Calculations with rVV10 in Quantum ESPRESSO were made for one candidate after another, to find among 12 crystals of three elements one with a band gap of 3.29 eV within 0.10 eV. The geometries used here came from an earlier relaxation with PBE+D3(BJ).

The mean atomic mass was already known for every candidate, as listed below.

| candidate | structure | mean atomic mass (u) |
|---|---|---|
| MoSeS | P3m1 | 69 |
| InSbTe3 | R3m | 124 |
| ZrHfCl8 | P2 | 55 |
| Nb2Se3S | P3m1 | 76 |
| GaInSe2 | R3m | 86 |
| ScGaCl6 | R3 | 41 |
| HfSnO4 | P-3m1 | 60 |
| Bi6TeSe5 | P3m1 | 148 |
| AlB3N4 | P-6m2 | 14 |
| WMo3S8 | P-6m2 | 61 |
| W3MoS8 | Imm2 | 75 |
| Ga4Se3S | P3m1 | 68 |

Earlier results for crystals of three elements had shown that those with a higher mean atomic mass mostly had a smaller band gap. This guided the choice of candidates. Calculation began with Ga4Se3S, whose band gap came out at 0.83 eV. Since the value was below the target, the search moved to a lower mean atomic mass with AlB3N4, at 14 u, which gave 3.29 eV. The result matched the target of 3.29 eV within the tolerance, so this crystal was the one sought.